This section identifies which of 16 crystals of space group I-4m2 that contain copper has a density of 6.19 g/cm³, within 0.30 g/cm³. We calculated candidates one by one with MACE-MPA-0 in MACE 0.3.16.

The known mean atomic mass of every candidate is listed below.

```
candidate  mean atomic mass (u)
SrCu4PbO4                  61.3
BaCuRuAs2                  90.4
NaLu2CuO4                  62.6
MgGaCu2                    55.3
SmGa3Cu                    84.6
AlCu2Pt                    87.3
SrNiCuAs2                  71.9
AlNiCu                     49.7
TiCu2PbO4                  55.8
Cu2AgRu                    84.0
BaNiCuAs2                  81.9
Cu2AgPt                   107.5
CaNiCuP2                   44.9
MgCdCu4                    65.1
ErCoCuB2                   62.3
Cu2PtRh                   106.3
```

Earlier results for crystals of space group I-4m2 that contain copper show that those with a higher mean atomic mass mostly have a higher density. We used this to guide the choice.

1. The first candidate is NaLu2CuO4. Its density is 8.07 g/cm³.
2. To lower the result, we chose AlNiCu, whose mean atomic mass is lower (49.7 u). This gives 5.76 g/cm³.
3. A straight line through the last two results puts the target at a mean atomic mass of about 52.1 u. Of the remaining candidates, MgGaCu2 comes nearest (55.3 u). It gives 6.37 g/cm³.

Its value matches 6.19 g/cm³ within the tolerance, so this crystal is the one we looked for.